I searched 12 crystals that contain niobium for a mean nearest-neighbour distance of 2.1494 Å, allowing 0.0200 Å. The calculations were made with PBEsol in GPAW 26.7.0, one candidate after another. Below is the mean atomic mass of every candidate, which did not need to be calculated:

| candidate | mean atomic mass (u) |
|---|---|
| ZrNbP (Pnma) | 71.70 |
| Nb6CN2 (P312) | 66.38 |
| ZrHfNbN3 (I4mm) | 67.44 |
| TaNb2P3 (I4/mmm) | 76.61 |
| HfTa2Nb2C5 (R-3m) | 78.63 |
| ZrHf2NbN4 (I-4m2) | 74.64 |
| TaNbSiC (R3m) | 78.49 |
| NbRuN (P3m1) | 69.33 |
| Ca2TiNbO6 (P4/mmm) | 31.69 |
| NbCoSb (half-Heusler) | 91.20 |
| TaNb3P4 (C2) | 72.95 |
| TaNb2C3 (Immm) | 67.13 |

Among crystals that contain niobium, a higher mean atomic mass has mostly gone together with a larger mean nearest-neighbour distance in earlier results, and this guided the search.

For TaNb3P4, the first candidate, the result was 2.5147 Å. To bring the value down, the next crystal needed a lower mean atomic mass. I took Ca2TiNbO6, with 31.69 u, and the result was 2.0892 Å. The result being too low, the next candidate was Nb6CN2, which has a higher mean atomic mass (66.38 u). It gave 2.1489 Å. That result identifies the crystal I was looking for, and no further candidates were examined.